The volume per atom of FeNi9Pt2 (P4/mmm) was to be brought to 11.55 Å³, within 0.02 Å³, by choosing the biaxial strain in the (110) plane. Each run used EAM in LAMMPS. Runs were possible only at 0, +1, +2 and +3 %.

The first run, at 0 %, gave 11.27 Å³.

The last value came out too low. As stretching a crystal usually gives it more volume, the appropriate side was clear, and +2 % produced 11.55 Å³.

This was close enough to 11.55 Å³ to end the search. In total it took two runs.